Using PBEsol in VASP, I look for the strain along [111] under uniaxial stress at which the transverse strain of MnAl (CsCl type) equals −0.186 %, within 0.030 %. Runs are available at -1.5, -0.75, +0.75 and +1.5 % and at no other setting.

Starting at −0.75 %, I obtain 0.173 %. With the value too high, I look at what we know: a crystal that is stretched in one direction usually shrinks across it. This points me to +0.75 %, and that run gives −0.168 %. This is within the tolerance of the target, so I stop here after two runs.